Among 13 crystals with the Heusler structure, we want one with an elastic constant C12 of 198 GPa, give or take 6 GPa. The calculations use MACE-MPA-0 in MACE 0.3.16 and treat one candidate per run.

The following table gives the mean nearest-neighbour distance for each candidate, as obtained in earlier calculations.

```
candidate  mean nearest-neighbour distance (Å)
Li2TiAl                                   2.67
NbAlMo2                                   2.76
TiCo2Sn                                   2.62
Co2NiSn                                   2.56
Lu2MgIn                                   3.20
Al2CuIr                                   2.59
Ta2CoMo                                   2.72
Al2FeCo                                   2.47
TiZn2Co                                   2.59
CoAu2Sn                                   2.84
FeNi2Pt                                   2.54
FeCoNi2                                   2.46
Al2RhRu                                   2.60
```

Earlier results for crystals with the Heusler structure show that those with a larger mean nearest-neighbour distance mostly have a lower elastic constant C12. This guides which candidate to try next. The first candidate is TiZn2Co, and its elastic constant C12 comes out as 141 GPa. The target lies above this result, so the search continues with Al2FeCo, which has a smaller mean nearest-neighbour distance of 2.47 Å. It yields 120 GPa. The result for Al2FeCo moved away from the target, against the rule of thumb, so the mean nearest-neighbour distance is not all that counts. The search goes on. Since the value is too low, we pick FeCoNi2, whose mean nearest-neighbour distance is smaller at 2.46 Å. The calculation gives 201 GPa. Its result is within the tolerance, so the search stops here with this crystal as the answer.